## Screening crystals of three elements for a target mean nearest-neighbour distance

Here we search among crystals. There are 15 crystals of three elements to choose from. We want a mean nearest-neighbour distance of 2.142 Å (within 0.020 Å). Each calculation uses the unnamed code with r2SCAN and covers one candidate. Below is the known mean atomic mass of each candidate.

```
candidate          mean atomic mass (u)
Al2PN (P3m1)                       24.7
ScAuC (P6_3mc)                     84.6
Pt5Si3Ge2 (C2/m)                  120.5
Zn2TeSe (P-4m2)                    84.3
Ag2SnTe3 (Cmc2_1)                 119.5
Cd2TeS (R3m)                       96.1
In5As3P2 (R3m)                     86.1
Li2AuBi (F-43m)                   105.0
NiPdSi2 (P2_1/m)                   55.3
Mg6Se5S (C2/m)                     47.7
NbPdSi (P-62m)                     75.8
ZrCuSi2 (P4/nmm)                   52.7
ZrTi2C3 (I4/mmm)                   37.2
TaWGe (I4mm)                      145.8
AlCu2Ag (P-3m1)                    65.5
```

Among crystals of three elements, a higher mean atomic mass mostly goes with a larger mean nearest-neighbour distance. This guides our choice. Our first calculation is for In5As3P2. It gives 2.592 Å. Too high, so the next pick has a lower mean atomic mass. That is Al2PN, at 24.7 u, and it comes out at 2.024 Å. From a straight line through the last two results, we expect the target near a mean atomic mass of 37.5 u. Among those left, ZrTi2C3 is nearest, with 37.2 u. There we get 2.147 Å. The search ends here. ZrTi2C3 comes out at 2.147 Å, which meets the target of 2.142 Å.